A target effective electron mass among crystals of three elements

The question: which of 14 crystals of three elements has an effective electron mass of 0.165 mₑ, within 0.010 mₑ? We calculate the effective electron mass with PBEsol+D3 in SIESTA, one candidate at a time. Before these calculations, the crystal structures were relaxed with a different method, PBEsol.

Earlier calculations give us the minimum direct gap of every candidate, listed below.

<table>
<tr><th>candidate</th><th>minimum direct gap (eV)</th></tr>
<tr><td>GaAlN2 (P3m1)</td><td>2.943</td></tr>
<tr><td>ZnSiO3 (Imm2)</td><td>2.650</td></tr>
<tr><td>MgAg6Cl8 (Fm-3m)</td><td>1.217</td></tr>
<tr><td>Ga2CdSe4 (I-4)</td><td>1.487</td></tr>
<tr><td>Cd7HgTe8 (Cm)</td><td>0.602</td></tr>
<tr><td>Ga5InP6 (R3)</td><td>1.228</td></tr>
<tr><td>Cd7HgSe8 (Cm)</td><td>0.496</td></tr>
<tr><td>AlGa2N3 (I-4m2)</td><td>2.495</td></tr>
<tr><td>Si6SnC7 (R3m)</td><td>2.104</td></tr>
<tr><td>SiGe5N8 (R-3m)</td><td>2.070</td></tr>
<tr><td>AlIn2N3 (I-4m2)</td><td>0.623</td></tr>
<tr><td>Al2CdSe4 (I-4)</td><td>2.165</td></tr>
<tr><td>Si2CO6 (C222)</td><td>6.085</td></tr>
<tr><td>Al5As3P2 (R3m)</td><td>2.109</td></tr>
</table>

The choice is guided by earlier results for crystals of three elements, in which those with a larger minimum direct gap mostly have a larger effective electron mass. Starting with AlIn2N3, we get 0.095 mₑ. Below the target, so we choose Ga5InP6, whose minimum direct gap of 1.228 eV is larger, and obtain 0.163 mₑ. That does it: Ga5InP6 gives 0.163 mₑ, within tolerance, after two runs.